At which biaxial strain in the (001) plane does the volume per atom of In5Ni6Pd (Imm2) reach 16.704 Å³, within 0.030 Å³? To answer this I ran calculations with PBEsol in VASP. Please keep in mind that the runs are restricted to -1, 0, +1 and +2 %.

I began at 0 %, which gave 16.332 Å³.
With the result too low, I relied on the fact that stretching a crystal usually gives it more volume. That points towards +1 %, which gave 16.515 Å³.
A linear estimate from the last two runs places the target at about +2.0 %. I ran the nearest available setting, +2 %, and obtained 16.689 Å³.
With this result the target is met within the tolerance, after three runs.